We search 12 crystals that contain magnesium for a minimum direct gap of 2.501 eV, within 0.100 eV, calculating one candidate at a time with PBEsol in Quantum ESPRESSO. Here is the formation energy for each candidate, taken from earlier calculations.

```
candidate       structure  formation energy (eV/atom)
Mg3ZnSe4             C2/m                     -1.0320
MgZn2GeO4            Ima2                     -1.5095
MgTiO3               R-3c                     -2.9449
MgZn2CdTe4             Pm                     -0.4718
MgZnCd2Se4         P222_1                     -0.7407
MgZnCdO3           Cmc2_1                     -1.7085
Mg2C         antifluorite                      0.2423
MgZn3Hg2Se6            Cm                     -0.5730
Mg2ZrO4              Imma                     -3.0339
MgO                  R-3m                     -2.7274
Mg2TiGeO6          P4/mmm                     -2.2028
MgZn3TeS3            P3m1                     -0.8091
```

We lean on a trend from earlier results. In crystals that contain magnesium, the ones with a higher formation energy mostly show a smaller minimum direct gap, and that tells us where to look. The first candidate is MgO, which gives 4.034 eV. Since we're above the target, we try MgZn2GeO4, with its higher formation energy of -1.5095 eV/atom. It gives 1.180 eV. A straight line through the last two results puts the target at a formation energy of about -2.0732 eV/atom. Of the crystals left, Mg2TiGeO6 comes nearest, at -2.2028 eV/atom, and gives 2.462 eV. This crystal fits 2.501 eV, and the search ends here after three runs.